Calculations with LDA in GPAW are made, candidate by candidate, to find which of 10 crystals of space group P-3m1 reaches a band gap of 2.9 eV within 0.1 eV. The geometries used here were obtained from an earlier relaxation with PBE. The mean atomic mass is already known for each candidate and is listed below.

| candidate | mean atomic mass (u) |
|---|---|
| CoNi2Si6 | 38 |
| Cs4TaBiCl12 | 75 |
| Mg2ZnO3 | 27 |
| W5Mo3N8 | 82 |
| Mg3SeS2 | 36 |
| NiAuSb2 | 125 |
| Cs4VBiCl12 | 68 |
| Cs4NbBiCl12 | 70 |
| Ba2SrSn3O9 | 57 |
| NiCuSb2 | 91 |

A trend is known from earlier results for crystals of space group P-3m1: a higher mean atomic mass mostly goes with a smaller band gap. It is applied here to guide the choice.

1. Calculation of the first candidate, Cs4VBiCl12, yields 0.0 eV.
2. As the last value lies below the target, Mg2ZnO3, with a lower mean atomic mass of 27 u, follows. It yields 2.9 eV.

The crystal sought is thereby found, and no further candidates are examined.